**Tuning the volume per atom of CoPd (WC type) through the strain along [0001] under uniaxial stress**

The aim of this part of the work was to locate the strain along [0001] under uniaxial stress for which the volume per atom of CoPd (WC type) equals 13.24 Å³ within a tolerance of 0.01 Å³. The calculations were carried out with EAM in LAMMPS. Since runs are possible only at -1.5, -0.75, 0, +0.75 and +1.5 %, the answer is restricted to these values.

The first calculation, at 0 %, gives 13.19 Å³. It is known that stretching a crystal usually gives it more volume. As the current result was too low, this pointed to +1.5 % as the next setting, and the run there gave 13.28 Å³. From a linear estimate through the previous two runs, the target should lie at about +0.83 %. The closest setting that can be used is +0.75 %, and it gives 13.24 Å³. This value lies within the tolerance, so the search was complete after three runs.